At what share of Si replaced by Al does the lattice parameter c of Si7Ge5 (Cm) come to 11.060 Å, within 0.007 Å? To find out, we ran PBEsol calculations in GPAW at several settings. Only the settings 0, 4.76, 7.14 and 14.29 % are available for runs, so the search is limited to these.

The first run, at 4.76 %, gives 11.131 Å.

The value is too high, and one run cannot show which direction helps, so we add a run at 0 %, giving 11.060 Å.

The result is within the tolerance, which completes the search after two runs.